For Tl2CO3 (C2/m), I'm looking for the biaxial strain in the (010) plane that gives a minimum direct gap of 3.415 eV ± 0.010 eV, using mBJ in VASP 6.6.1. These runs start from structures that r2SCAN had already relaxed. The settings we could run are 0, +1.5, +3 and +4.5 %. Nothing in between was computed.

Starting at 0 % gives 3.604 eV. The value from the first run is too high, and that run used the end setting of the range. So the only settings worth trying are on the opposite side. With +1.5 % the result is 3.560 eV. Still short of the target in the right direction, so I continued to +4.5 % and got 3.411 eV. That is within the tolerance, so the search stops here.